Which of 12 crystals that contain rubidium has a mean nearest-neighbour distance of 3.53 Å, within 0.06 Å? The mean nearest-neighbour distance is calculated for one candidate at a time. The calculations use MACE-MPA-0 in MACE 0.3.16. The table lists the mean atomic mass of each candidate. These values are already known.

```
candidate,structure,mean atomic mass (u)
Rb4SeS4,P-43m,61.01
Rb2PtH6,Fm-3m,41.34
RbKNb2O6,I4mm,40.64
RbYS2,R-3m,59.62
RbKSn2O3,R-3m,58.57
Rb3As,P6_3/mmc,82.83
CsRbAg2F6,I422,54.81
RbScTi2O6,I-42m,32.22
Rb2SnI6,P2_1/c,116.78
CsRbCl8,Pc,50.20
RbKInCuCl6,R-3m,51.56
Rb3I2Br,P-3m1,98.35
```

The choice is guided by earlier results. In crystals that contain rubidium, the mean atomic mass and the mean nearest-neighbour distance mostly rise together. A higher mean atomic mass points to a larger mean nearest-neighbour distance. The search begins with RbScTi2O6. The mean nearest-neighbour distance is 2.07 Å. The value is too low. The next crystal, Rb3I2Br, has a higher mean atomic mass: 98.35 u. It gives 3.62 Å. The value is too high. The next crystal, Rb3As, has a lower mean atomic mass: 82.83 u. It gives 3.56 Å. This crystal meets the target of 3.53 Å. The search is complete.